The search covers 16 crystals that contain hafnium for a minimum direct gap of 4.30 eV, within 0.20 eV. Each candidate is run separately with PBEsol in Quantum ESPRESSO. Earlier calculations already provide the mean nearest-neighbour distances of the candidates, shown here:

```json
[
  {"candidate": "SrCaHf2O6", "structure": "P4mm", "mean nearest-neighbour distance (Å)": 2.12},
  {"candidate": "HfC", "structure": "zinc blende", "mean nearest-neighbour distance (Å)": 2.17},
  {"candidate": "BaSrHfTiO6", "structure": "F-43m", "mean nearest-neighbour distance (Å)": 2.15},
  {"candidate": "ZrHf3Se8", "structure": "P-42m", "mean nearest-neighbour distance (Å)": 2.65},
  {"candidate": "ZrHfTiGeO8", "structure": "I-4", "mean nearest-neighbour distance (Å)": 1.87},
  {"candidate": "CaHfAl2O6", "structure": "Imm2", "mean nearest-neighbour distance (Å)": 1.94},
  {"candidate": "Hf3SnO8", "structure": "P-4m2", "mean nearest-neighbour distance (Å)": 2.05},
  {"candidate": "RbLaHf2O6", "structure": "P4/mmm", "mean nearest-neighbour distance (Å)": 2.20},
  {"candidate": "Hf2SnPb3O9", "structure": "P4mm", "mean nearest-neighbour distance (Å)": 2.14},
  {"candidate": "HfCoBi", "structure": "half-Heusler", "mean nearest-neighbour distance (Å)": 2.65},
  {"candidate": "ZrHf2TiO8", "structure": "C222", "mean nearest-neighbour distance (Å)": 2.00},
  {"candidate": "HfTi3O8", "structure": "C2/m", "mean nearest-neighbour distance (Å)": 1.96},
  {"candidate": "ZrHf3O8", "structure": "P-4m2", "mean nearest-neighbour distance (Å)": 2.07},
  {"candidate": "SrHfSi3O9", "structure": "P-6c2", "mean nearest-neighbour distance (Å)": 1.73},
  {"candidate": "HfGeSn2O8", "structure": "Pm", "mean nearest-neighbour distance (Å)": 1.99},
  {"candidate": "NaCaHfNbO6", "structure": "F-43m", "mean nearest-neighbour distance (Å)": 2.15}
]
```

The choice is guided by earlier results for crystals that contain hafnium: a larger mean nearest-neighbour distance has mostly come with a smaller minimum direct gap. The search starts with ZrHf3Se8, which gives 0.38 eV. To go up, the next choice is CaHfAl2O6, whose mean nearest-neighbour distance of 1.94 Å is smaller. It gives 4.22 eV. This is the crystal that was wanted, and the search ends.